## Control of the isotropic strain to set the volume per atom of WC (P-6m2)

The target is a volume per atom of 11.04 Å³ ± 0.02 Å³ for WC (P-6m2). The isotropic strain is varied and each setting is evaluated with r2SCAN in the unnamed code. Calculations are available only at the following settings: -3.88, -3.67, -0.89, 0, +1.33, +1.75 and +2.09 %.

The first setting, 0 %, yields 10.42 Å³. The result so far is too low. Given that a stretched lattice has more volume per atom, +1.75 % is chosen next and yields 10.97 Å³. Taking the last two results as linear gives about +1.97 % for the target. The nearest available setting is +2.09 %, with 11.08 Å³. No available setting reproduces 11.04 Å³ within the tolerance. The results for +1.75 % and +2.09 %, which are neighbours, lie on either side of it. Of the two, +2.09 % is closer, at 11.08 Å³. A linear estimate between them gives about +1.97 %.